Tuning the volume per atom of CoRh (P3m1) by biaxial strain in the (0001) plane

Using MACE with MACE-MPA-0, I determine at which biaxial strain in the (0001) plane the volume per atom of CoRh (P3m1) is 13.3 Å³, to within 0.1 Å³. The protocol allows runs at -2.4, -1.2, 0, +1.2 and +2.4 % and at no other settings.

Run 1 is at 0 %. It gives 12.9 Å³.

So far the value is too low. It is known that stretching a crystal usually gives it more volume. I therefore choose +1.2 % as the next setting and obtain 13.1 Å³.

Drawing a straight line through the last two runs puts the target at roughly +2.4 %. I take +2.4 %, the nearest available, and get 13.3 Å³.

That meets the target of 13.3 Å³ within the tolerance, and the search ends after three runs.

All runs described so far are summarized below in the order in which I carried them out.

```
strain (%)  volume per atom (Å³)
0                           12.9
1.2                         13.1
2.4                         13.3
```